## Searching point defects in crystals that contain bromine for a target gap between filled and empty levels

For 9 point defects in crystals that contain bromine, the question is which one has a gap between filled and empty levels of 1.47 eV, give or take 0.06 eV. The gap between filled and empty levels of each candidate is calculated in turn with r2SCAN+D3(BJ) in VASP. From earlier calculations, the candidates have the following values of the distance to the site's neighbours.

| candidate | crystal structure | defect | mean distance to neighbours (Å) |
|---|---|---|---|
| BiBr3 | C2/m | Sn-doped, cell of 32 atoms | 2.7924 |
| BeBr2 | Ibam | 5% Se | 2.2022 |
| NbBr4 | C2/m | 4.17% Te | 2.6960 |
| SbBr3 | R-3 | Pb-doped, cell of 32 atoms | 3.0179 |
| InBrO | Pmmn | 12.5% S | 2.5763 |
| BrF3 | Cmc2_1 | 25% Te | 1.8960 |
| H6C6Br3N | P2_1/m | I-doped, cell of 32 atoms | 2.1003 |
| Bi2BrClO2 | P4mm | Hf-doped, cell of 24 atoms | 2.0770 |
| BiSBr | Pnma | Cd-doped, cell of 24 atoms | 2.7699 |

For point defects in crystals that contain bromine, earlier results suggest that the gap between filled and empty levels is mostly smaller where the distance to the site's neighbours is larger. Candidates are chosen with this in mind. Starting with Sn-doped BiBr3, the calculation gives 0.35 eV. Since the value is below the target, a candidate with a smaller distance to the site's neighbours is chosen: BeBr2 with 5% Se, at 2.2022 Å. Its result is 1.44 eV. With this result, the search has found its crystal.